We searched among 10 crystals of space group Immm for one with a volume per atom of 12.5 Å³, within 0.1 Å³, calculating the volume per atom with HISS in the unnamed plane-wave code for one candidate at a time.

As a guide to the search, the table below lists the mean atomic mass of each candidate, which is already known.

```
candidate  mean atomic mass (u)
Au2Pt                     196.3
Nb2PtSi2                   87.4
Nb2CoSi2                   60.2
La2TaN3O                   73.8
Nb2CuSi2                   61.1
PtRu2                     132.4
HfTi2C3                    51.7
Sc2TaN3O                   47.0
TaAl2N3O                   41.8
Y2TaN3O                    59.5
```

The choice of candidates was guided by earlier results for crystals of space group Immm, in which a higher mean atomic mass mostly goes together with a larger volume per atom. The first candidate, Nb2CuSi2, gives a volume per atom of 14.3 Å³. The value exceeds the target, and we therefore selected Sc2TaN3O, whose mean atomic mass of 47.0 u is lower. Its calculation gives 12.4 Å³. This crystal is therefore the one sought, and the search ended after two runs.